The elastic constant C11 as a search criterion across crystals of space group P3m1 that contain nitrogen

This search covers 12 crystals of space group P3m1 that contain nitrogen. We seek an elastic constant C11 of 411.38 GPa within 10.00 GPa. Each candidate is calculated in turn with PET-OMAD-S in UPET 0.3.1. The table lists the formation energy of each candidate, taken from earlier calculations.

```
candidate,formation energy (eV/atom)
HfNb2CN2,-1.215
Ga6AsPN4,-0.286
AlBN2,-1.058
Ga5InAs5N,-0.127
Zr2HfC2N,-1.353
HfTi5CN5,-1.789
GaInAs2N4,0.358
TiNb2CN2,-1.216
Ga3AlN4,-0.828
ZrNb2CN2,-1.209
HfMoN,-0.894
NbMo2CN2,-0.642
```

The choice follows a trend from earlier results for crystals of space group P3m1 that contain nitrogen: where the formation energy is higher, the elastic constant C11 is mostly lower. First, Ga5InAs5N: the elastic constant C11 is 89.93 GPa. Since this is too low, a crystal with a lower formation energy is taken next: Zr2HfC2N, with a formation energy of -1.353 eV/atom, which gives 433.50 GPa. The last two results suggest, by a linear estimate, a formation energy of about -1.274 eV/atom. TiNb2CN2 is closest among those left, at -1.216 eV/atom. It yields 461.71 GPa. The result for TiNb2CN2 moved away from the target, against the rule of thumb. So formation energy is not all that counts. The search goes on. Since the value is too high, we try HfMoN. Its formation energy of -0.894 eV/atom is higher. The result is 393.19 GPa. By a straight line through the last two points, the target lies near a formation energy of -0.979 eV/atom. We take AlBN2, with -1.058 eV/atom, and obtain 412.10 GPa. The tolerance is met. The search is complete after five runs.